**Searching crystals that contain aluminium for a target minimum direct gap**

One at a time, 10 crystals that contain aluminium are calculated with PBEsol in FLEUR until one shows a minimum direct gap of 3.4 eV, within 0.1 eV. Before these calculations, the structures were relaxed with another method, r2SCAN.

The following table gives the known mean atomic mass of each candidate.

\begin{tabular}{lr}
\hline
candidate & mean atomic mass (u) \\
\hline
YScAl2N4 (P2/m) & 30 \\
AlGaInAs3 (P3m1) & 73 \\
ScAlO3 (I4/mcm) & 24 \\
CaAlAsO (P6\_3mc) & 39 \\
Al2CdS4 (I-4) & 42 \\
AlIn2As3 (I-4m2) & 80 \\
AlGeP (P3m1) & 44 \\
LiAlC (half-Heusler) & 15 \\
Al2Cu2TeS3 (C2) & 51 \\
ScAlBN3 (P-3m1) & 21 \\
\hline
\end{tabular}

Earlier results for crystals that contain aluminium show that those with a higher mean atomic mass mostly have a smaller minimum direct gap, which guides the choice among these candidates.

1. Calculated first, CaAlAsO gives 2.3 eV.
2. Next, because the value is too low, comes ScAlBN3, whose mean atomic mass of 21 u is lower. Its result is 1.2 eV.
3. The result for ScAlBN3 went the wrong way, which shows that the mean atomic mass is not the only thing that counts. The search continues from here. Since the result is too low, the next candidate has a lower mean atomic mass. This is LiAlC, at 15 u, and it gives 3.4 eV.

The crystal thus meets the target within the tolerance, and the search ended.